Calculations with G0W0@r2SCAN in VASP, made for one candidate at a time, are used to identify which of 8 crystals of space group P3m1 has a minimum direct gap of 0.550 eV, within 0.100 eV. Structural relaxation preceded the calculations and was carried out with HSE06. The table below gives the mean atomic mass of each candidate, which is available in advance.

```
candidate  mean atomic mass (u)
AlInSbAs                  84.62
GaAlP2                    39.66
MgSnPbSe3                 97.85
GaAlSb2                   85.06
ZnS                       48.72
GaBN2                     27.14
AlBAs2                    46.91
GaAlAs2                   61.64
```

Guided by earlier results for crystals of space group P3m1, in which a higher mean atomic mass mostly came with a smaller minimum direct gap, the search picks its candidates accordingly.

First in line is AlInSbAs. Its calculated minimum direct gap is 0.721 eV. Because the last result is too high, GaAlSb2 is chosen next for its higher mean atomic mass, 85.06 u. It yields 1.043 eV. For GaAlSb2, the result departs from the target instead of approaching it, so the mean atomic mass alone does not decide the outcome. The search goes on. Since the result exceeds the target, the next candidate is MgSnPbSe3, with a higher mean atomic mass of 97.85 u. Its result is 0.593 eV. In total three runs were needed to find the crystal that was looked for.